Among 15 crystals that contain cadmium, we search for one with a band gap of 1.33 eV within 0.10 eV, calculating each candidate separately with vdW-DF-cx in SIESTA 5.4.2.

The following table gives the known mean atomic mass of each candidate.

| candidate | mean atomic mass (u) |
|---|---|
| BeCdSeS (P3m1) | 58 |
| KCdSb (P4/nmm) | 91 |
| ZnCdBi4 (F222) | 169 |
| CdTe (rock salt) | 120 |
| Mg2Cd3Te4Se (R3m) | 98 |
| ZnCdSe2 (P3m1) | 84 |
| CaCd3F8 (Pm-3m) | 44 |
| In2CdSe4 (I-4) | 94 |
| Na2MgCd (P6_3/mmc) | 46 |
| MgCd2SeS2 (P3m1) | 65 |
| CdS (P6_3mc) | 72 |
| Mg5CdSe6 (P3m1) | 59 |
| Ca3CdF8 (Pm-3m) | 32 |
| MgCdTe2 (R3m) | 98 |
| CdSnS2 (P4mm) | 74 |

Among crystals that contain cadmium, a higher mean atomic mass has mostly come with a smaller band gap in earlier results. The search used this to decide which candidate to try.

For the first candidate, CdTe, the result is 0.00 eV. Because this is too low, we move to a lower mean atomic mass and calculate ZnCdSe2, whose mean atomic mass is 84 u. This gives 0.80 eV. A linear estimate from the last two results points to a mean atomic mass of about 60 u. The closest remaining candidate is Mg5CdSe6, with 59 u, which gives 1.95 eV. A straight line through the last two results puts the target at a mean atomic mass of about 72 u. Of the remaining candidates, CdS comes nearest (72 u), and it gives 1.23 eV. This crystal meets the target within the tolerance, which ended the search after four runs.